## Controlling the phonon-limited electron mobility at 300 K normal to the strained plane of SiC (zinc blende) through the biaxial strain in the (110) plane

Calculations with PBEsol in Quantum ESPRESSO were used to establish the biaxial strain in the (110) plane at which SiC (zinc blende) attained a phonon-limited electron mobility at 300 K normal to the strained plane of 3921.62 cm²/(V s), with a tolerance of 70.00 cm²/(V s). Mobilities combine HSE06 bands (VASP) with GGA electron–phonon couplings (Quantum ESPRESSO). The grid of settings comprised -2.25, -1.5, -0.75 and 0 % only.

The first run, at -2.25 %, gave 4070.17 cm²/(V s). A value that was too high came from the first run, which used an extreme setting. The remaining settings all lay on one side, so -0.75 % was taken next, with a result of 2950.70 cm²/(V s).

With the target between the values obtained at -2.25 % and -0.75 %, a run at the intermediate setting -1.5 % was performed, yielding 3887.34 cm²/(V s). This was within the tolerance, and the search ended. An interpolation of the results indicated that exactly 3921.62 cm²/(V s) would be obtained at roughly -1.641 %.